One candidate at a time, BEEF-vdW runs in VASP look for a crystal among 11 crystals that contain niobium with a formation energy of -2.185 eV/atom, within 0.100 eV/atom. The mean nearest-neighbour distance of every candidate is known from earlier calculations and listed below.

| candidate | mean nearest-neighbour distance (Å) |
|---|---|
| TaNbVN3 (P-6) | 2.07 |
| TaNb2Al7Ni2 (Cm) | 2.67 |
| HfNb2C3 (P-3m1) | 2.26 |
| Mg2NbAlO6 (Fm-3m) | 2.03 |
| NbAlPb2O6 (Fm-3m) | 2.13 |
| Sr2NbAlO6 (Fm-3m) | 2.11 |
| Ca2NbO4 (I4/mmm) | 2.08 |
| Nb2Ru (I4/mmm) | 2.78 |
| NbAl (P4/mmm) | 2.84 |
| Ca2NbAlO6 (Fm-3m) | 2.07 |
| TiNbAlW (P4mm) | 2.77 |

Earlier results for crystals that contain niobium show that a larger mean nearest-neighbour distance mostly goes with a higher formation energy, which guides the choice.

1. Sr2NbAlO6 comes first. Its formation energy is -3.091 eV/atom.
2. Since the result falls short of the target, the next candidate is chosen with a larger mean nearest-neighbour distance. This is NbAlPb2O6, with a mean nearest-neighbour distance of 2.13 Å, and its calculation yields -2.216 eV/atom.

The result meets the target of -2.185 eV/atom, which ends the search with this crystal.